## Young's modulus across crystals of three elements

We look for a crystal among 12 crystals of three elements with a Young's modulus of 345.58 GPa. A deviation of up to 10.00 GPa is accepted. Each candidate is calculated separately with SevenNet 0.13.0 at the SevenNet-l3i5+D3(BJ) level.

Earlier calculations give the mean nearest-neighbour distance of each candidate. The table below lists them.

| candidate | mean nearest-neighbour distance (Å) |
|---|---|
| Al2CS (R3m) | 2.0272 |
| Zn2PI (R3m) | 2.4124 |
| ZrZnO3 (R3c) | 2.0209 |
| Sn4SeS7 (P3m1) | 2.5942 |
| GaAlP2 (P3m1) | 2.3550 |
| Zr3HfO8 (Immm) | 2.1023 |
| Sc4GaN5 (R-3m) | 2.2078 |
| SiGe3O8 (C2/m) | 1.8299 |
| GaAgTe2 (I-42d) | 2.6692 |
| La3ScO6 (R3) | 2.2130 |
| SnPbBr6 (P312) | 2.7008 |
| Mg2ZnO3 (P2_1/m) | 2.1076 |

Among crystals of three elements, a larger mean nearest-neighbour distance mostly goes with a lower Young's modulus. This comes from earlier results. It helps us pick the next candidate. For Mg2ZnO3, the first candidate, we get 224.55 GPa. The value falls short. SiGe3O8 has a smaller mean nearest-neighbour distance, namely 1.8299 Å. We calculate it and get 352.18 GPa. The result is close enough to the target. So this crystal is the one we wanted.